We are looking among 12 crystals that contain silicon for one with a formation energy of -0.7821 eV/atom, give or take 0.0900 eV/atom. Each candidate is calculated separately with r2SCAN in the unnamed plane-wave code.

The table shows the mean nearest-neighbour distance of every candidate, taken from earlier calculations.

```
candidate    structure  mean nearest-neighbour distance (Å)
Y2Sc2Si3         P-6m2                                2.649
Si2GeN4          I-42d                                1.755
NbMoSi3C5           Cm                                1.916
Au2HgSiTe4       I-42m                                2.644
ZrSi5N8           R-3m                                1.841
ZrSiN2O             Cc                                1.727
Ti4PdPt3Si8         Pm                                2.464
HfSiGe2O8         C2/m                                1.843
NiRuSiSn        Pmn2_1                                2.394
Si9GeC4             Cm                                1.960
Ga2Si3Ge          F222                                2.534
SiBPN4              R3                                1.494
```

In earlier results for crystals that contain silicon, the formation energy was mostly higher where the mean nearest-neighbour distance was larger. This tells us which candidate to try next.

1. For ZrSiN2O, the first candidate, the formation energy is -1.9920 eV/atom.
2. That is too low, so the next pick has a larger mean nearest-neighbour distance: NiRuSiSn, at 2.394 Å. It gives -0.3289 eV/atom.
3. That is too high, so the next pick has a smaller mean nearest-neighbour distance: Si9GeC4, at 1.960 Å. It gives 0.1796 eV/atom.
4. Si9GeC4 went the wrong way despite its mean nearest-neighbour distance. So mean nearest-neighbour distance alone does not decide it, and the search goes on. Since that is too high, we choose Si2GeN4, with a smaller mean nearest-neighbour distance of 1.755 Å, and obtain -0.8284 eV/atom.

With -0.8284 eV/atom, Si2GeN4 is within range of -0.7821 eV/atom. That took four runs.